### Finding the strain along [001] under uniaxial stress that gives SnPbO3 (Amm2) a target minimum direct gap

The aim of this search is to find the strain along [001] under uniaxial stress at which the minimum direct gap of SnPbO3 (Amm2) reaches 2.050 eV, within 0.007 eV. Each run is an rVV10 calculation in VASP 6.6.1. The calculations start from structures that were relaxed earlier with PBE. Calculations are possible at -3, -2, -1 and 0 %. Settings in between these values are not covered.

The first run, at 0 %, gives 1.885 eV. Because the first run was made at an extreme setting and came out too low, every remaining choice lies on one side of it. The workflow therefore moves to -2 %, and this run returns 2.037 eV. This is closer, but the target has not yet been reached. The next run continues in the same direction, at -3 %, and gives 2.071 eV. The search ends without a setting inside the tolerance. Between -3 % and -2 %, two adjacent settings, the result passes through 2.050 eV, yet neither run is close enough. The nearer one is -2 %, giving 2.037 eV, and a linear estimate puts the target at roughly -2.4 %.